## TaNbP2 (Imm2): setting the mean nearest-neighbour distance by thickness of a film with (100) faces

For TaNbP2 (Imm2), we search for the thickness of a film with (100) faces that gives a mean nearest-neighbour distance of 2.466 Å, with a tolerance of 0.001 Å. The calculations use PET-OMat-S in UPET. Calculations are limited to this set: 5, 6.6, 8.3 and 9.9 Å.

Our starting point is 9.9 Å, with a result of 2.493 Å. The first run, at the outermost setting, gave a value that is too high. With that, the search can only move in one direction. Next comes 8.3 Å, with a result of 2.485 Å. The direction was right but the step was too small. Going on to 6.6 Å, we get 2.475 Å. Since the last step went the right way without reaching the target, we try 5 Å, further on, which gives 2.466 Å. This value is close enough to the target, and we stop after four runs.